## Dependence of the band gap of C (diamond) on isotropic strain

The search described here concerns the isotropic strain at which the band gap of C (diamond) attains 4.03 eV, allowing a deviation of 0.01 eV. It relies on calculations with PBEsol, run in the unnamed code. For this purpose, computations are limited to the values -3, -2.5, -2, -1.5, -1, -0.5, 0, +0.5, +1, +1.5, +2, +2.5 and +3 %.

The starting point is -0.5 %, which gives 4.07 eV. The value exceeds the target, but one run gives no indication of the direction to take. A second run at +1.5 % gives 3.94 eV.

A linear estimate based on the last two results places the target near +0.12 %. The run is therefore made at 0 %, the closest available setting, and yields 4.03 eV. This agrees with the target within the tolerance, so no further calculation is required.

All of the runs are collected below, in the sequence in which they were made.

| strain (%) | band gap (eV) |
|---|---|
| -0.5 | 4.07 |
| 1.5 | 3.94 |
| 0 | 4.03 |